### Searching among crystals of two elements for a prescribed bulk modulus

This section follows a search among 8 crystals of two elements for a bulk modulus of 83.6 GPa, within 8.0 GPa, in which the candidates are calculated one at a time with r2SCAN in the unnamed plane-wave code.

The table below gives the shortest interatomic distance of every candidate, taken from earlier calculations.

| candidate | shortest distance (Å) |
|---|---|
| GeO2 (rutile) | 1.88 |
| BaS3 (P-42_1m) | 2.08 |
| PbF2 (fluorite) | 2.56 |
| Li2O (antifluorite) | 1.98 |
| SiS2 (Ibam) | 2.13 |
| LiI (rock salt) | 3.01 |
| Ga2O3 (corundum) | 1.93 |
| MoP (P-6m2) | 2.45 |

Earlier results for crystals of two elements show that those with a larger shortest interatomic distance mostly have a lower bulk modulus. This guides the choice among the candidates.

Taking LiI as the first candidate, we obtain a bulk modulus of 21.5 GPa. The value is below the target, and the next candidate is therefore PbF2, whose shortest interatomic distance of 2.56 Å is smaller. Its result is 78.0 GPa. This meets the target 83.6 GPa within the tolerance, and the search among the crystals concludes after two runs.